Volume per atom of ZrCo6Si3Ge3 (P-6m2) as a function of strain along [1-100] under uniaxial stress

For ZrCo6Si3Ge3 (P-6m2), the strain along [1-100] under uniaxial stress is sought at which the volume per atom equals 12.44 Å³ to within 0.01 Å³. Each run uses r2SCAN in VASP 6.6.1. Calculations are available only at -0.8, 0, +0.8 and +1.6 %.

A first calculation at 0 % gives 12.32 Å³.
The value so far is too low. Since stretching a crystal usually gives it more volume, the next setting is +1.6 %, which gives 12.44 Å³.
This run is within the tolerance, and the search concludes after two runs.